The task is to find, among 11 crystals that contain aluminium, a crystal whose Young's modulus is 200 GPa within 10 GPa. The calculations use PET-OMat-S in UPET. They are done one candidate at a time.

The formation energy of every candidate is known from earlier calculations. Here they are.

```
candidate              formation energy (eV/atom)
Ti6AlBSb (P-6)                            -0.4391
AlNiCu2 (P4/mmm)                          -0.2991
Ti2AlRu (Heusler)                         -0.4367
ThAl8Ni4 (I4/mmm)                         -0.5574
AlGa5As6 (Pm)                             -0.3564
Al6Co3PtRu2 (P4/mmm)                      -0.6719
ScAl4Ga3N8 (R-3m)                         -0.8537
AlGaInAs3 (P6_3mc)                        -0.3189
CrAlMo4N6 (R3)                            -0.4999
MgMn6AlGa2As3 (P-6m2)                     -0.1901
Al4NiPt2Ru (Pmmm)                         -0.8441
```

We know something from earlier results. In crystals that contain aluminium, the Young's modulus is mostly lower when the formation energy is higher. The search uses this.

Starting with AlGa5As6, we obtain 96 GPa. We are below the target. We pick a crystal with a lower formation energy. That is ThAl8Ni4, with -0.5574 eV/atom, and it gives 195 GPa. This is the crystal we wanted. No further candidates are needed.